### Tuning the mean nearest-neighbour distance of TaAgN2 (R-3m) by biaxial strain in the (0001) plane

I want to find the biaxial strain in the (0001) plane at which TaAgN2 (R-3m) has a mean nearest-neighbour distance of 2.111 Å, within 0.001 Å. For this, I run MACE-MPA-0 calculations in MACE 0.3.16. The protocol allows runs at -1, 0, +1 and +2 % and at no other settings.

My first calculation is at +1 %, with a result of 2.118 Å. The result so far is too high. Since stretching a crystal usually moves its atoms apart, I move to 0 %, which gives 2.115 Å. From a straight line through the last two results, I expect the target near −1.3 %. At −1 %, the nearest setting I can use, the result is 2.109 Å. The search ends without a match. Neighbouring settings −1 % and 0 % bracket the target of 2.111 Å, yet both results stay outside the tolerance. I record −1 % as the closest, with 2.109 Å, and note that linear interpolation puts the target at about −0.7 %.